The aim is to find, among 15 crystals that contain phosphorus, one with a minimum direct gap of 3.4 eV, to within 0.1 eV. Candidates are calculated one after another with PBEsol, using Quantum ESPRESSO. The mean nearest-neighbour distance of each candidate is known from earlier calculations:

| candidate | mean nearest-neighbour distance (Å) |
|---|---|
| BP (zinc blende) | 1.9574 |
| Ga2BP3 (Imm2) | 2.1029 |
| Al5GaSb2P4 (Cm) | 2.4115 |
| Ga3SbP2 (Imm2) | 2.3955 |
| Al3InSbP3 (Pmm2) | 2.4414 |
| GaIn4P5 (Imm2) | 2.4683 |
| Ca2ZnP2 (I4/mmm) | 2.4475 |
| Al2BSbP2 (P3m1) | 2.2180 |
| AlGaIn3As3P2 (Cm) | 2.4669 |
| AlGa2In2P5 (Imm2) | 2.4038 |
| Mg2PN3 (Cmc2_1) | 1.7848 |
| Ga5AsP4 (R3m) | 2.3607 |
| AlIn6As2P5 (R3m) | 2.5265 |
| CsZnP (P-6m2) | 2.7936 |
| GaP (R-3m) | 2.2869 |

For crystals that contain phosphorus, earlier results suggest that mean nearest-neighbour distance and minimum direct gap move in opposite directions: a larger mean nearest-neighbour distance usually means a smaller minimum direct gap. This is how the candidates are chosen.

Candidate 1 is Mg2PN3. The calculation gives 4.3 eV. Since the value lies above the target, we take BP, whose mean nearest-neighbour distance is larger at 1.9574 Å. Its result is 3.4 eV. This crystal is the one that was looked for, so the search stops here.